# Which pressure gives Ca2Ni6P5 (I4/mmm) the wanted lattice parameter a

Question: which pressure brings the lattice parameter a of Ca2Ni6P5 (I4/mmm) to 3.776 Å, within 0.003 Å? Method: PET-OMAD-S in UPET 0.3.1. Calculations can be run at 0, 2, 4 and 6 GPa and at no other settings.

Starting at 0 GPa gives a value of 3.827 Å. So far the result is too high. Since pressure usually shortens the lattice parameters, the search moves to 2 GPa. The value there is 3.809 Å.

A linear estimate from the last two runs puts the target near 5.7 GPa. The run is made at 6 GPa, the closest available setting. The result is 3.775 Å. The result meets the target within the tolerance. No further runs are needed.